**Choice of biaxial strain in the (001) plane for a target density of GeO2 (rutile)**

Runs with PBEsol in Quantum ESPRESSO determine at which biaxial strain in the (001) plane the density of GeO2 (rutile) comes to 6.207 g/cm³, within 0.006 g/cm³. Only the settings -0.5, 0, +0.5 and +1 % are accessible to the calculations.

The first run, at 0 %, gives 6.165 g/cm³.

The value so far is too low. Since stretching a crystal usually lowers its density, the next setting is -0.5 %, which gives 6.207 g/cm³. The result meets the target of 6.207 g/cm³ within tolerance, so the search stops here, after two runs.